Selection of a crystal of prescribed minimum direct gap from crystals of space group R-3m

Objective: one of 12 crystals of space group R-3m with a minimum direct gap of 1.64 eV, to within 0.20 eV. Method: r2SCAN in VASP, one candidate per run. The calculations used structures relaxed at the PBE level. For guidance, the already known mean atomic mass of the candidates is tabulated below.

| candidate | mean atomic mass (u) |
|---|---|
| NaYF4 | 31 |
| ZrRuN2 | 55 |
| Sr2SO | 56 |
| Sr2TeO | 80 |
| HfSnO4 | 60 |
| Pb5TeS4 | 129 |
| HfSn3S8 | 66 |
| ScTlTe2 | 126 |
| CsNaF2 | 48 |
| Li4AgCl5 | 31 |
| Pb2SeS | 131 |
| YAl4N5 | 27 |

Among crystals of space group R-3m, previous calculations indicate that those with a higher mean atomic mass mostly have a smaller minimum direct gap, which is used to select the next candidate.

For HfSnO4, the first candidate, the calculated minimum direct gap is 3.26 eV.

This is above the target, so the next candidate has a higher mean atomic mass: Sr2TeO, with a mean atomic mass of 80 u. It gives 1.56 eV.

With this result, the crystal matching the target of 1.64 eV is found.